Which of 12 crystals that contain lead has a shear modulus of 115 GPa, within 3 GPa? To find out, I calculated the shear modulus of the candidates one at a time with PBEsol in VASP 6.6.1. The table below lists the mean nearest-neighbour distance of each candidate, as known from earlier calculations.

| candidate | mean nearest-neighbour distance (Å) |
|---|---|
| In3Pb (Cmmm) | 3.2687 |
| SnPb3Te4 (Pm-3m) | 3.2019 |
| BaGe2PbO6 (Fm-3m) | 2.0981 |
| Pd3Pb (Cu3Au type) | 2.8554 |
| LaSnPb2 (P4/mmm) | 3.4183 |
| Cd3PbF8 (Pm-3m) | 2.3714 |
| Ba3PbTe4 (Pm-3m) | 3.4190 |
| CdPb3Se2S2 (I4/mmm) | 2.8658 |
| Sr3PbTe4 (Pm-3m) | 3.2904 |
| Pt3Pb (Cu3Au type) | 2.8766 |
| Pb4Te3Se (Pmmm) | 3.1487 |
| BaSn2PbO6 (Pmm2) | 2.1786 |

For crystals that contain lead, earlier results indicate that the shear modulus is mostly lower where the mean nearest-neighbour distance is larger. The choice of candidates followed this. The search began with Ba3PbTe4, which gave 17 GPa. That is too low, so I took a crystal with a smaller mean nearest-neighbour distance next: BaGe2PbO6, with a mean nearest-neighbour distance of 2.0981 Å. It gave 114 GPa. This crystal is therefore the one sought, found after two runs.